## Tuning the bulk modulus of ZrTe (NiAs type) by share of Te replaced by Se

Here the share of Te replaced by Se is varied until the calculated bulk modulus of ZrTe (NiAs type) lies within 1.0 GPa of 110.8 GPa. All runs use PBEsol in the unnamed code. Calculations are limited to a fixed set of settings, namely 0, 33.3, 50, 83.3 and 100 %.

At 83.3 %, the starting point, the result is 124.8 GPa.

As the result is too high and the direction of change is not yet known, the workflow tries 33.3 % next and obtains 110.8 GPa.

The value is close enough to the target, and the workflow ends the search at this point.